We need the biaxial strain in the (0001) plane that brings the band gap of SiO2 (P3_121) to 5.670 eV, within 0.008 eV. Runs are made with PBE in SIESTA. Results can be obtained only for -1.5, -0.75, 0, +0.75 and +1.5 %.

We begin at -0.75 % and get 5.751 eV.

That is too high. One run does not show which way to go, so a second run is made at -1.5 %. It gives 5.788 eV.

The last two points, joined by a straight line, hit the target near +0.89 %. Next run: +0.75 %. Result: 5.673 eV.

The result is close enough to 5.670 eV. The search ends here, after three runs.

Table of all runs, in the order performed:

| strain (%) | band gap (eV) |
|---|---|
| -0.75 | 5.751 |
| -1.5 | 5.788 |
| 0.75 | 5.673 |